Adjusting biaxial strain in the (010) plane to reach a target density for TiSi (Cmmm)

Question: at which biaxial strain in the (010) plane does the density of TiSi (Cmmm) reach 4.470 g/cm³, within 0.004 g/cm³? Answered with AM05 calculations in VASP 6.6.1. Only the settings -1.6, -0.8, 0, +0.8 and +1.6 % are open for runs.

First run at 0 %: 4.503 g/cm³.

The value so far is too high. Since stretching a crystal usually lowers its density, the next setting is +0.8 %, which gives 4.480 g/cm³.

Not far enough yet. +1.6 %, further on, yields 4.467 g/cm³.

This is within the tolerance, so the search ends.

An interpolation between runs gives about +1.415 % for exactly 4.470 g/cm³.

Each run from the text above is listed below in the sequence in which it was done.

```
strain (%)  density (g/cm³)
0                     4.503
0.8                   4.480
1.6                   4.467
```